Which of 12 crystals of space group I-4 has a bulk modulus of 31.3 GPa, within 2.0 GPa? The bulk modulus is calculated with PET-OMAD-S in UPET 0.3.1, one candidate at a time.

Values of mean nearest-neighbour distance for the candidates are known from earlier calculations and are given in the following table.

```
candidate   mean nearest-neighbour distance (Å)
ZnGa2Se4                                 2.4269
Li2AlGaSe4                               2.4308
LiGa2CuTe4                               2.5956
AlIn4P5                                  2.4555
VZn2InAs4                                2.4155
ZrHfGe2O8                                1.8377
LiIn2CuS4                                2.3468
GaCuSiSe4                                2.3320
Li2AlBS4                                 2.0970
Si9Ge                                    2.3558
ZnAl2Te4                                 2.6362
AlInAg2Te4                               2.6878
```

The selection was guided by earlier results for crystals of space group I-4, according to which those with a larger mean nearest-neighbour distance mostly have a lower bulk modulus.

1. The first candidate is Si9Ge. Its bulk modulus comes out as 85.5 GPa.
2. This is too high, so a crystal with a larger mean nearest-neighbour distance is taken next: LiGa2CuTe4, with 2.5956 Å. It gives 40.5 GPa.
3. By the linear estimate, the mean nearest-neighbour distance should be about 2.6446 Å. Nearest among the remaining crystals: ZnAl2Te4, 2.6362 Å, giving 32.5 GPa.

This matches the target within the tolerance, and the search ends with this crystal.